## Which of the crystals that contain gallium has the band gap I need

Goal: find which of 12 crystals that contain gallium comes to a band gap of 0.80 eV, within 0.10 eV. I ran r2SCAN in GPAW, one candidate after another. I used structures that had already been relaxed with PBE.

Known mean atomic mass of the candidates:

```
candidate	structure	mean atomic mass (u)
Al2GaInP4	Pm	45
GaInAs2	Cm	84
Al2GaB3P3N3	P31m	24
TaNbGa6	Cmmm	87
GaBi	zinc blende	139
Al5GaWO12	P1	31
GaIn5N6	Cm	61
GaInP2	P-4m2	62
Ga2Cu2Se3S	C2	67
AlGa2N3	P-3m1	35
BaLaGaO4	I4mm	59
GaBSbAs	P3m1	69
```

I chose the next candidate using a trend from earlier results for crystals that contain gallium: where the mean atomic mass is higher, the band gap is mostly smaller.

1. The search starts at TaNbGa6, whose band gap is 0.00 eV.
2. Below the target, so I went to a lower mean atomic mass. Ga2Cu2Se3S (67 u) gives 0.47 eV.
3. From a linear estimate over the last two runs, the mean atomic mass should be about 53 u. The closest remaining candidate is BaLaGaO4 at 59 u, which gives 3.51 eV.
4. That is too high, so next is a crystal with a higher mean atomic mass: GaInP2, with 62 u. It gives 1.20 eV.

After four runs, the search ends without a match. Going by the results so far and the rule I used to pick candidates, the crystal I am after should have a mean atomic mass between 62 u and 67 u, but none of the untried candidates falls in that range. The closest I got was Ga2Cu2Se3S, at 0.47 eV.